# Searching crystals of space group Cmcm for a chosen maximum zone-centre phonon frequency without LO shift

This part looks for a crystal among 9 crystals of space group Cmcm whose maximum zone-centre phonon frequency without LO shift is 96 cm⁻¹, with a tolerance of 20 cm⁻¹. Candidates are calculated one after the other with PET-OMAD-S, using UPET. The table below lists the known mean atomic mass for each of the candidates.

```
candidate  mean atomic mass (u)
K2AuSb                       99
BaSi                         83
VPb3N3                      102
BaPb                        172
BaGe                        105
K2AuBi                      121
NbSi                         60
Mg3VN3                       24
BaSn                        128
```

For crystals of space group Cmcm, previous calculations suggest that a higher mean atomic mass usually goes together with a smaller value of the maximum zone-centre phonon frequency without LO shift. The search made use of this trend. The first calculation is for K2AuBi and gives 154 cm⁻¹. This is too high, so the next candidate has a higher mean atomic mass: BaSn, with 128 u. It gives 143 cm⁻¹. The value is too high. The next choice is therefore BaPb, which has a higher mean atomic mass of 172 u, and its result is 103 cm⁻¹. Since this lies within the tolerance, this crystal is the one being searched for.